## Finding the biaxial strain in the (100) plane that gives Pt2Si (I4/mmm) a chosen density

Task: find the biaxial strain in the (100) plane at which Pt2Si (I4/mmm) has a density of 15.10 g/cm³, give or take 0.02 g/cm³. Each run uses HSE06 in the unnamed plane-wave code. Calculations can be run at 0, +1.2, +2.4 and +3.6 %, and at no other setting.

The first run is at +1.2 %. It gives 14.94 g/cm³. The current value is too low. It is known that stretching a crystal usually lowers its density. This points towards 0 %, which gives 15.10 g/cm³. This meets the target of 15.10 g/cm³. We stop here.